Using PBEsol in VASP 6.6.1, we look for the strain along [010] under uniaxial stress at which the transverse strain of SiGeN2O (Cc) comes to -0.15 %, with a tolerance of 0.03 %. For this question, the available settings are -2, -1, +1 and +2 %, and we cannot compute any values in between.

We start at -1 % and obtain 0.14 %.

So far the result is too high. We know that a crystal that is stretched in one direction usually shrinks across it. This points to +1 %, which yields -0.14 %.

Since the value is within the tolerance, the search ends.